Here the aim was a change in volume per atom of −0.85 %, within 0.08 %, among 12 tantalum-doped crystals. Each candidate was calculated in turn at the PBEsol level in GPAW. The distance to the site's neighbours of each candidate, known from earlier calculations, is listed in the following table.

```json
[
  {"candidate": "MgZnSnO4", "crystal structure": "Imma", "defect": "Ta-doped, cell of 28 atoms", "mean distance to neighbours (Å)": 1.8694},
  {"candidate": "VC", "crystal structure": "rock salt", "defect": "Ta-doped, cell of 32 atoms", "mean distance to neighbours (Å)": 2.1270},
  {"candidate": "Zr2CN", "crystal structure": "R-3m", "defect": "Ta-doped, cell of 28 atoms", "mean distance to neighbours (Å)": 2.2466},
  {"candidate": "NbCo3", "crystal structure": "Cu3Au type", "defect": "Ta-doped, cell of 32 atoms", "mean distance to neighbours (Å)": 2.5423},
  {"candidate": "Ca3VAs2C", "crystal structure": "P-6m2", "defect": "Ta-doped, cell of 28 atoms", "mean distance to neighbours (Å)": 2.1342},
  {"candidate": "Zr5Ge3", "crystal structure": "P6_3/mcm", "defect": "Ta-doped, cell of 32 atoms", "mean distance to neighbours (Å)": 3.1922},
  {"candidate": "NbSiC2", "crystal structure": "P6_3mc", "defect": "Ta-doped, cell of 32 atoms", "mean distance to neighbours (Å)": 2.0675},
  {"candidate": "Nb3Pt", "crystal structure": "Pm-3n", "defect": "Ta-doped, cell of 32 atoms", "mean distance to neighbours (Å)": 2.9785},
  {"candidate": "NbCu3Se4", "crystal structure": "P-42m", "defect": "Ta-doped, −3% biaxial strain in the (001) plane, cell of 32 atoms", "mean distance to neighbours (Å)": 2.6348},
  {"candidate": "Ti2Al9W", "crystal structure": "P4/mmm", "defect": "Ta-doped, cell of 24 atoms", "mean distance to neighbours (Å)": 2.8144},
  {"candidate": "ZrGa3", "crystal structure": "I4/mmm", "defect": "Ta-doped, cell of 36 atoms", "mean distance to neighbours (Å)": 2.8652},
  {"candidate": "TiNbCo6", "crystal structure": "P4/mmm", "defect": "Ta-doped, cell of 32 atoms", "mean distance to neighbours (Å)": 2.5344}
]
```

Guided by earlier results for tantalum-doped crystals, candidates were chosen on the basis that a larger distance to the site's neighbours mostly goes with a smaller change in volume per atom among them.

We began with Ta-doped NbCo3, whose change in volume per atom comes out as 0.07 %.

With the value above the target, we turned to Ta-doped Nb3Pt, whose distance to the site's neighbours is larger at 2.9785 Å, giving 0.02 %.

Next, Ta-doped Zr5Ge3 was chosen for its larger distance to the site's neighbours of 3.1922 Å, since the previous value was too high. It yields −0.84 %.

With this result within the tolerance, the crystal meets the target of −0.85 %, and no further candidates were examined.